For BiO2 (P4_2/mnm), the task is to find the pressure at which the lattice parameter c equals 3.5856 Å to within 0.0020 Å. The runs below are LAK calculations done in VASP 6.6.1. You may choose only among 0, 2, 4 and 8 GPa, since no other settings can be run.

A first calculation at 0 GPa yields 3.5894 Å.

To correct a value that is too high, we use the fact that pressure usually shortens the lattice parameters. This leads to 2 GPa, and the run gives 3.5799 Å. Neither 0 GPa nor 2 GPa gives a result within the tolerance, although 3.5856 Å lies between their results and no setting exists between them. Of the two, 0 GPa is closer, with 3.5894 Å. If we draw a straight line between the two results, it meets the target at about 0.8 GPa.